At which share of Te replaced by Se does the lattice parameter b of BiSbTe3 (R3m) reach 4.286 Å, within 0.010 Å? Calculations with PBE+D3(BJ) in VASP 6.6.1 answer this. Runs can be made at 0, 16.7, 50, 83.3 and 100 % only.

The search starts at 83.3 %. This gives 4.127 Å.

This is too low. One run does not show which way to go. A second run is made at 100 %. It gives 4.084 Å.

A linear estimate from the last two runs puts the target near 22 %. The closest setting is 16.7 %, which gives 4.289 Å.

The result lies within the tolerance. No further runs were needed.